## The pressure that gives TaWMo2Si8 (Cmm2) a chosen lattice parameter a

The target is a lattice parameter a of 4.5485 Å for TaWMo2Si8 (Cmm2), with a tolerance of 0.0020 Å. The setting varied is the pressure. Each run uses PBE+rVV10L in VASP. Calculations could be carried out at 0, 1.5, 3 and 6 GPa and at no other settings.

The starting point is 0 GPa. It gives 4.5718 Å.

The result so far is too high. It is known that pressure usually shortens the lattice parameters. The next run therefore uses 3 GPa. It gives 4.5488 Å. This value meets the target of 4.5485 Å within the tolerance. The search is complete.